**The pressure at which MgO (rock salt) attains a given mean nearest-neighbour distance**

The question is at which pressure the mean nearest-neighbour distance of MgO (rock salt) reaches 2.05 Å, within 0.01 Å. Calculations with PET-OMAD-S+D3(BJ) in UPET 0.3.1 provide the answer. Only the settings 0, 5, 10 and 20 GPa can be examined, as the runs are restricted to these values.

Starting at 5 GPa, the calculation gives 2.07 Å. Because pressure usually brings the atoms closer together, a result that is too high points to the side of the range where 20 GPa lies, and the run at that setting gave 2.02 Å. From the last two runs, a linear estimate puts the target at roughly 11.0 GPa. The closest setting that can be used is 10 GPa, where the value is 2.05 Å. This is close enough to the target of 2.05 Å, and the search ended after three runs.